Which of 14 crystals of space group Pmm2 has a volume per atom of 13.10 Å³, within 0.70 Å³, is settled here by calculating the candidates one after another with PBEsol in VASP.

The following table gives the known mean atomic mass of every candidate.

| candidate | mean atomic mass (u) |
|---|---|
| In2B2Sb3As | 86.4 |
| Al2In2Bi3P | 117.7 |
| TiNbW2Si4 | 77.6 |
| Zn2BeHgTe2Se2 | 94.2 |
| CrMoC2 | 43.0 |
| CuAu2Sn | 144.0 |
| AlGaB2Sb4 | 75.7 |
| ZrNb3Si4 | 60.3 |
| NbV2NiSi4 | 45.7 |
| YGaTe2H2 | 69.3 |
| GaInTe2H2 | 73.6 |
| Al5GaSb6 | 77.9 |
| CuPtMo2 | 112.6 |
| Al5Sb3Te3 | 80.3 |

For crystals of space group Pmm2, earlier results indicate that a higher mean atomic mass usually comes with a larger volume per atom. The search uses this as a guide. A first calculation for In2B2Sb3As yields 24.05 Å³. Since the value is too high, a crystal with a lower mean atomic mass is chosen next. This is CrMoC2, with 43.0 u, and it gives 9.16 Å³. From a straight line through the last two points, a mean atomic mass of about 54.5 u should meet the target. The nearest candidate left is ZrNb3Si4, at 60.3 u, giving 15.91 Å³. A straight line through the last two results puts the target at a mean atomic mass of about 53.1 u. Of the candidates left, NbV2NiSi4 comes nearest at 45.7 u, and it gives 13.14 Å³. Since the result is close enough to the target of 13.10 Å³, this is the crystal sought, found after four runs.